### A search among crystals of space group I-4m2 for a wanted value of band gap

The question is which of 12 crystals of space group I-4m2 has a band gap of 0.99 eV, within 0.20 eV. The band gap was calculated for one candidate at a time, with revTPSS in VASP. Earlier calculations provide the formation energy for every candidate, as shown in the following table.

| candidate | formation energy (eV/atom) |
|---|---|
| SiGe4 | 0.02 |
| Ge4Sn | 0.03 |
| AlIn4Sb5 | -0.03 |
| Ge5Pb | 0.16 |
| Hf2SiGeO8 | -2.93 |
| AlIn2PN2 | -0.26 |
| Th2SiGeO8 | -3.10 |
| Hf2SiSnO8 | -2.75 |
| SrCuAgGe2 | -0.36 |
| GaIn2Sb2P | -0.06 |
| AlB2PN2 | -0.58 |
| SiGe5 | 0.01 |

The choice of the next candidate is guided by earlier results for crystals of space group I-4m2, in which a higher formation energy mostly coincided with a smaller band gap. The calculation for Ge4Sn, the first candidate, gives 0.00 eV. The value is too low. Moving to a lower formation energy, the next candidate was AlB2PN2, with -0.58 eV/atom, and it gave 1.00 eV. With this result, the crystal sought has been found, after two runs.